### Bismuth-doped crystals: selection by change in volume per atom

The aim was to find which of 15 bismuth-doped crystals had a change in volume per atom of 7.5 %, within 0.3 %. The change in volume per atom was calculated with r2SCAN in VASP for one candidate at a time.

For each candidate, the distance to the site's neighbours obtained in earlier calculations is listed in the table that follows.

```json
[
  {"candidate": "YZrHCl", "crystal structure": "R3m", "defect": "Bi-doped, cell of 28 atoms", "mean distance to neighbours (Å)": 3.05},
  {"candidate": "VAg3Te4", "crystal structure": "P-43m", "defect": "Bi-doped, cell of 32 atoms", "mean distance to neighbours (Å)": 2.77},
  {"candidate": "CdHgTeS", "crystal structure": "Pmm2", "defect": "Bi-doped, cell of 32 atoms", "mean distance to neighbours (Å)": 2.89},
  {"candidate": "Ca3SiO", "crystal structure": "Imma", "defect": "Bi-doped, cell of 40 atoms", "mean distance to neighbours (Å)": 3.42},
  {"candidate": "Cu2Sb", "crystal structure": "P4/nmm", "defect": "Bi-doped, cell of 24 atoms", "mean distance to neighbours (Å)": 2.83},
  {"candidate": "Zn2TeSe", "crystal structure": "R3m", "defect": "Bi-doped, cell of 28 atoms", "mean distance to neighbours (Å)": 2.65},
  {"candidate": "ZnSnP2", "crystal structure": "I-42d", "defect": "Bi-doped, cell of 32 atoms", "mean distance to neighbours (Å)": 2.69},
  {"candidate": "Cd3HgSeS3", "crystal structure": "R3m", "defect": "Bi-doped, cell of 32 atoms", "mean distance to neighbours (Å)": 2.75},
  {"candidate": "HfVO4", "crystal structure": "Pmn2_1", "defect": "Bi-doped, cell of 24 atoms", "mean distance to neighbours (Å)": 2.29},
  {"candidate": "Si4Ge3Sn2C3", "crystal structure": "P3m1", "defect": "Bi-doped, cell of 36 atoms", "mean distance to neighbours (Å)": 2.42},
  {"candidate": "B5Sb2AsP2", "crystal structure": "R3m", "defect": "Bi-doped, cell of 30 atoms", "mean distance to neighbours (Å)": 2.27},
  {"candidate": "ZnCd3Se2S2", "crystal structure": "P3m1", "defect": "Bi-doped, cell of 32 atoms", "mean distance to neighbours (Å)": 2.80},
  {"candidate": "Ti2Sn", "crystal structure": "P6_3/mmc", "defect": "Bi-doped, cell of 36 atoms", "mean distance to neighbours (Å)": 2.96},
  {"candidate": "TiVO4", "crystal structure": "P-42_1m", "defect": "Bi-doped, cell of 24 atoms", "mean distance to neighbours (Å)": 2.25},
  {"candidate": "BeTe", "crystal structure": "zinc blende", "defect": "Bi-doped, cell of 32 atoms", "mean distance to neighbours (Å)": 2.49}
]
```

Among bismuth-doped crystals, a larger distance to the site's neighbours had been found mostly to go with a smaller change in volume per atom in earlier results. The search made use of this trend.

Starting with Bi-doped ZnSnP2, the calculation gave 1.3 %. To raise the result, a candidate with a smaller distance to the site's neighbours was selected, namely Bi-doped B5Sb2AsP2 (2.27 Å). It gave 0.9 %. The outcome for Bi-doped B5Sb2AsP2 did not follow the rule of thumb, showing that the distance to the site's neighbours was only a partial guide, and the search continued. As the value fell short of the target, the next candidate was Bi-doped TiVO4, whose distance to the site's neighbours was smaller at 2.25 Å. The result was 7.4 %. This crystal satisfied the requirement of 7.5 %, and the search closed after three runs.